# Screening of crystals of space group I4/mmm that contain silver for a target bulk modulus

Target: a bulk modulus of 101.7 GPa, within 3.0 GPa, among 10 crystals of space group I4/mmm that contain silver. Each candidate is calculated separately with SevenNet-0 in SevenNet 0.13.0. Table: formation energy of the candidates, from earlier calculations.

| candidate | formation energy (eV/atom) |
|---|---|
| MnAl4Ag | -0.06 |
| LiAgS | -0.69 |
| Cd4Ag5 | -0.06 |
| Cu4Ag5 | 0.09 |
| Mg2Ag | -0.16 |
| Ag5Hg4 | 0.06 |
| In2CdAg5 | -0.05 |
| LiAgO | -1.04 |
| Ag5Au4 | -0.05 |
| NiCu2Ag | 0.14 |

The selection uses a trend seen in earlier results for crystals of space group I4/mmm that contain silver: a higher formation energy mostly comes with a higher bulk modulus. Run 1: Cd4Ag5, bulk modulus 72.8 GPa. Too low. Moving to a higher formation energy, Cu4Ag5 (0.09 eV/atom) is calculated next and gives 102.5 GPa. This meets the target within the tolerance, and the search among the crystals ends here.